Screening crystals of two elements by longitudinal speed of sound

This entry identifies which of 10 crystals of two elements has a longitudinal speed of sound of 4.258 km/s, within 0.100 km/s. It calculates the longitudinal speed of sound for one candidate at a time with MACE-MPA-0 in MACE.

The following table gives the mean nearest-neighbour distance of each candidate from earlier calculations.

\begin{tabular}{lrr}
\hline
candidate & structure & mean nearest-neighbour distance (Å) \\
\hline
ScC & rock salt & 2.34 \\
NbO2 & I4\_1/a & 1.98 \\
PdMo3 & Cu3Au type & 2.81 \\
Co3Pd & Cmmm & 2.58 \\
In3Rh2 & P-3m1 & 2.75 \\
MgPd & CsCl type & 2.75 \\
ThRh & Cmcm & 2.90 \\
Pt3Sn & Cu3Au type & 2.87 \\
Ta3Mo5 & Im-3m & 2.78 \\
ZnFe5 & Cmmm & 2.48 \\
\hline
\end{tabular}

Among crystals of two elements, a larger mean nearest-neighbour distance mostly goes with a lower longitudinal speed of sound, according to earlier results. The search uses this to choose candidates.

PdMo3 comes first and gives 5.451 km/s. Too high. A candidate with a larger mean nearest-neighbour distance follows, namely ThRh at 2.90 Å, and yields 3.609 km/s. By a linear estimate, the target corresponds to a mean nearest-neighbour distance of about 2.87 Å. Of the candidates left, Pt3Sn with 2.87 Å comes closest and returns 3.942 km/s. The search ends without a match. The results so far and the rule that guides the search place the wanted crystal at a mean nearest-neighbour distance between 2.81 Å and 2.87 Å, but no untried candidate falls in that range. The closest result belongs to Pt3Sn, at 3.942 km/s.